I searched for the biaxial strain in the (001) plane that gives Sr2SeSO2 (Cc) a band gap of 2.436 eV, accepting a deviation of 0.020 eV. All runs used HSE06@PBE with GPAW. Structural relaxation was carried out separately, with PBEsol, prior to these calculations. It should be said that the calculations are restricted to 0, +1, +2 and +3 %.

At 0 %, the calculation gives 2.331 eV. Since the starting point was an extreme setting and the result was too low, the search can only move in one direction. The next candidate is +2 %, and it yields 2.476 eV. Linearly, the target would be reached at about +1.4 %. The nearest setting available is +1 %, and it yields 2.400 eV. Neither +1 % nor +2 % gives a result within the tolerance, although the target of 2.436 eV lies between their results and the two are neighbouring settings. The search therefore ends with no match. The better of the two is +1 %, at 2.400 eV, and a straight line between the results would meet the target near +1.5 %.